The volume per atom of Zr2HfTaSi4 (Pmmm) should reach 16.378 Å³, within 0.030 Å³. The pressure needed for this is found from PBEsol calculations in VASP 6.6.1. Calculations are available only at the following settings: 0, 1.5, 3 and 4.5 GPa.

The run at 0 GPa comes first and gives 16.848 Å³. It is known that pressure lowers the volume per atom. As the value is too high, the search moves to 3 GPa and obtains 16.477 Å³.

The last two runs, joined by a straight line, meet the target at about 3.8 GPa. The run at 4.5 GPa, the nearest available, gives 16.309 Å³. No available setting meets the target of 16.378 Å³. The results for the neighbouring settings 3 GPa and 4.5 GPa bracket it, but neither lies within the tolerance. The closest is 4.5 GPa, with 16.309 Å³. A straight line between the two results reaches the target at about 3.9 GPa.

The following table gives every run in order of execution.

| pressure (GPa) | volume per atom (Å³) |
|---|---|
| 0 | 16.848 |
| 3 | 16.477 |
| 4.5 | 16.309 |